**Adjusting the pressure to bring Pd (fcc) to a target density**

Search for the pressure that brings the density of Pd (fcc) to 12.009 g/cm³, within 0.020 g/cm³, using r2SCAN calculations in VASP. The available settings are 0, 1.5, 3 and 6 GPa. No runs are possible between or beyond them.

The first calculation, at 0 GPa, comes out at 11.812 g/cm³. The result is too low, and pressure raises the density. Moved to 1.5 GPa accordingly, which gives 11.905 g/cm³. The last two runs, joined by a straight line, meet the target at roughly 3.2 GPa. Using 3 GPa, the nearest available, gives 11.995 g/cm³. This is close enough to 12.009 g/cm³, so the search ends here, after three runs.